Screening crystals that contain magnesium for a chosen band gap

We search 16 crystals that contain magnesium for a band gap of 2.7 eV, within 0.2 eV, calculating one candidate after another with PBEsol+D3(BJ) in GPAW. The crystal structures were relaxed beforehand with PBEsol, a different method from the one used here.

The mean atomic mass of each candidate is already known and listed here.

<table>
<tr><th>candidate</th><th>structure</th><th>mean atomic mass (u)</th></tr>
<tr><td>MgCdSn2O4</td><td>P3m1</td><td>55</td></tr>
<tr><td>MgZnF4</td><td>I4_1md</td><td>28</td></tr>
<tr><td>Mg8Se5S3</td><td>I4/mmm</td><td>43</td></tr>
<tr><td>MgZnO2</td><td>R-3m</td><td>30</td></tr>
<tr><td>MgZn2CdS4</td><td>Cm</td><td>49</td></tr>
<tr><td>MgZn2SeS2</td><td>P3m1</td><td>50</td></tr>
<tr><td>Mg5CdTe5Se</td><td>Cm</td><td>79</td></tr>
<tr><td>LiMgF3</td><td>Cmcm</td><td>18</td></tr>
<tr><td>MgZn2CdSe4</td><td>Cm</td><td>73</td></tr>
<tr><td>Mg3ZnF8</td><td>Immm</td><td>24</td></tr>
<tr><td>NaLaMg4As4</td><td>P2/m</td><td>56</td></tr>
<tr><td>MgPbSeC</td><td>R3m</td><td>81</td></tr>
<tr><td>Mg2Zn2SeS3</td><td>P3m1</td><td>44</td></tr>
<tr><td>MgZn3O4</td><td>P3m1</td><td>36</td></tr>
<tr><td>MgAg</td><td>CsCl type</td><td>66</td></tr>
<tr><td>MgZn4Se5</td><td>R3m</td><td>68</td></tr>
</table>

In earlier results for crystals that contain magnesium, the band gap was mostly smaller where the mean atomic mass was higher. This tells us which candidate to try next.

1. The first candidate is Mg3ZnF8, and its band gap comes out as 5.4 eV.
2. Since that is too high, we choose MgZn2SeS2, with a higher mean atomic mass of 50 u, and obtain 1.7 eV.
3. A linear estimate through the last two points suggests a mean atomic mass near 43 u. Mg8Se5S3, with 43 u, is the nearest candidate left, and it gives 2.0 eV.
4. From the last two results, a straight line gives a mean atomic mass of about 27 u. Closest among the rest is MgZnF4 at 28 u, which gives 4.6 eV.
5. Fit a straight line to the last two results and the target falls at a mean atomic mass of roughly 39 u. We take MgZn3O4, with 36 u, and get 1.1 eV.
6. A straight line through the last two results puts the target at a mean atomic mass of about 32 u. The nearest remaining candidate is MgZnO2, at 30 u, and it gives 2.6 eV.

The search stops with this crystal, since it is the one we were looking for.